Which of the 12 crystals of space group C222_1 has a minimum direct gap of 5.430 eV, within 0.200 eV? To answer this, candidates were calculated one after another with HSE06@PBE in GPAW. The structures were not relaxed in this step but had already been optimised with PBEsol.

The candidates and their known mean atomic masses are listed in the table below.

```
candidate   mean atomic mass (u)
SnO2                       50.24
Na2ZnSnO4                  36.76
GaPO4                      27.45
CO2                        14.67
Si3GeC2                    30.15
Na2ZnGeO4                  31.00
AlGaInAs3                  72.72
NaLiGa2Se4                 60.66
Na2ZnSiO4                  25.43
Y3TaO7                     50.88
AlGaInP3                   50.74
Ga2InAs3                   79.84
```

Earlier data for crystals of space group C222_1 suggest that the mean atomic mass and the minimum direct gap vary in opposite directions: where the mean atomic mass is higher, the minimum direct gap is mostly smaller. The choice of candidates followed this pattern. Na2ZnSnO4 was calculated first, with a minimum direct gap of 3.411 eV. With the result below the target, the search moved to Na2ZnSiO4, whose mean atomic mass is lower at 25.43 u, and obtained 5.146 eV. The result lies below the target. The next candidate, CO2, has a lower mean atomic mass (14.67 u) and gave 9.383 eV. On the basis of the results obtained so far and the rule that guided the search, the sought crystal should have a mean atomic mass between 14.67 u and 25.43 u. None of the untried candidates falls within this range. The closest value found was that of Na2ZnSiO4, at 5.146 eV.